At which share of Mg replaced by Al does the volume per atom of MgSi2 (R-3m) reach 19.47 Å³, within 0.09 Å³? PET-OMat-S calculations in UPET 0.3.1 are used to find out. Runs are available only at 0, 25, 50, 75 and 100 %.

A first calculation at 25 % yields 19.13 Å³.

The result is below the target. To learn the direction, a run at 0 % follows, which gives 19.44 Å³. This is within the tolerance, and the search ends.